**Selecting among crystals of space group P3m1 that contain carbon by formation energy**

To find a crystal with a formation energy of 0.6503 eV/atom within 0.0500 eV/atom among 11 crystals of space group P3m1 that contain carbon, candidates are calculated one after another with PBEsol in GPAW 26.7.0. Earlier calculations provide the volume per atom of all candidates, as summarized below.

| candidate | volume per atom (Å³) |
|---|---|
| HfTaVC3 | 10.7 |
| K2Sn2TeC | 27.4 |
| Ta3Nb3C4 | 13.0 |
| HfSi4C5 | 11.4 |
| SiSnPbC | 21.5 |
| Zr3Al2W3C4 | 13.5 |
| Zr3Ti3C4 | 13.7 |
| TaMoCN | 10.5 |
| Si2PbC3 | 12.7 |
| Ti2TaSiC2 | 12.1 |
| Si9Ge2C | 19.0 |

The choice is guided by earlier results for crystals of space group P3m1 that contain carbon: in these, a larger volume per atom mostly comes with a higher formation energy. Calculation starts with TaMoCN, whose formation energy comes out at -0.5450 eV/atom. A value that is too low calls for a larger volume per atom, so Si9Ge2C, whose volume per atom is 19.0 Å³, is calculated next, giving 0.1937 eV/atom. The next candidate, SiSnPbC, has a larger volume per atom of 21.5 Å³, chosen because the last result was too low. Its result is 0.6275 eV/atom. This is the crystal sought, and the search ends.